**Finding a target volume per atom among crystals that contain barium**

We search 14 crystals that contain barium for a volume per atom of 13.1 Å³, within 1.0 Å³. Each candidate is calculated in turn with PBE+D3(BJ) in CP2K. The table below gives the known mean atomic mass of each candidate.

```
candidate           mean atomic mass (u)
BaCdO2 (P4/mmm)                     70.4
Ba2ZnBi2 (Ibam)                    151.6
BaSiN2 (R3m)                        48.4
Ba3BiN (Pm-3m)                     127.0
BaCaMgTeO6 (F-43m)                  42.5
Ba2CuSe3 (P-6)                      95.9
K2BaS2 (P-3m1)                      55.9
BaICl (P4/nmm)                      99.9
BaPb3 (Cu3Au type)                 189.7
BaSn2PbO6 (Pmm2)                    67.8
Ba3B (P6_3/mcm)                    105.7
BaAlSi (P-6m2)                      64.1
BaCl2 (fluorite)                    69.4
BaSrO20 (P422)                      24.8
```

Among crystals that contain barium, earlier results link a higher mean atomic mass to a larger volume per atom in most cases. This guides the search.

For BaAlSi, the first candidate, the volume per atom is 27.0 Å³. Too high. The next candidate should have a lower mean atomic mass. BaSrO20, at 24.8 u, gives 13.8 Å³. This meets the target of 13.1 Å³, so the search ends here.